For SrAlGaSe4 (P4/nbm), the thickness of a film with (101) faces required to bring the electron affinity to 3.92 eV, within 0.03 eV, was established by a series of PBEsol calculations with the unnamed plane-wave code. No runs are possible at settings other than 4.8, 7.2, 9.6 and 12 Å.

At 7.2 Å, a value of 3.73 eV was obtained. A second run at 4.8 Å was made to determine the direction, since the first value was too low. It yielded 3.27 eV. The result moved away from the target. A run at 9.6 Å, on the other side, gave 3.79 eV. The result moved toward the target without reaching it. A run at 12 Å, further in the same direction, gave 3.92 eV. This is within the tolerance, and the search was therefore ended.

The following table collects every run described in this section, in the sequence in which it was carried out.

| thickness (Å) | electron affinity (eV) |
|---|---|
| 7.2 | 3.73 |
| 4.8 | 3.27 |
| 9.6 | 3.79 |
| 12 | 3.92 |